Screening single layers by electron affinity

Here the search runs over 12 single layers. The aim is an electron affinity of 1.046 eV, within 0.100 eV, and each candidate is calculated separately with HSE06@PBE in GPAW 26.7.0. A word on the structures: they were relaxed with r2SCAN+D3(BJ) before the calculations reported here. The table below lists the band gap of each candidate, as known from earlier calculations.

| candidate | band gap (eV) |
|---|---|
| AlHO2 | 5.9 |
| NbS2Br2 | 2.6 |
| Zr2HfSe6 | 1.4 |
| AgBiCl2O | 2.6 |
| Ga5InTe6 | 2.0 |
| As2O3 | 5.3 |
| GeAsSe | 2.7 |
| W2MoSe2S4 | 2.2 |
| SiP2 | 2.3 |
| Hf2SnS6 | 2.0 |
| AlClO | 7.5 |
| W2MoS6 | 2.2 |

Earlier results for single layers show that those with a larger band gap mostly have a smaller electron affinity. This guides the choice of the next candidate.

1. For W2MoS6, the first candidate, the calculation gives an electron affinity of 3.752 eV.
2. Since the value is too high, the next candidate is As2O3, with a larger band gap of 5.3 eV. Its result is 1.472 eV.
3. A straight line through the last two results puts the target at a band gap of about 5.9 eV. Of the remaining candidates, AlHO2 comes nearest, at 5.9 eV, and it gives 1.056 eV.

The result meets the target of 1.046 eV within the tolerance, and this crystal is the one sought.